The aim is to find the biaxial strain in its plane at which the minimum direct gap of InBiSe3 (single layer) comes to 1.308 eV, within 0.009 eV. Calculations with PBEsol in VASP are used for this. Calculations are possible at 0, +0.75, +1.5 and +3 % and at no other settings.

The search begins at 0 %, with a result of 1.485 eV. Since the first run was made at an extreme setting and returned a value that was too high, the search can continue in one direction only. The next run used +1.5 % and gave 1.411 eV. The last two runs, joined by a straight line, point to about +3.59 %. At +3 %, the nearest setting available, the result is 1.314 eV. This agrees with the target of 1.308 eV within the tolerance. The search stops.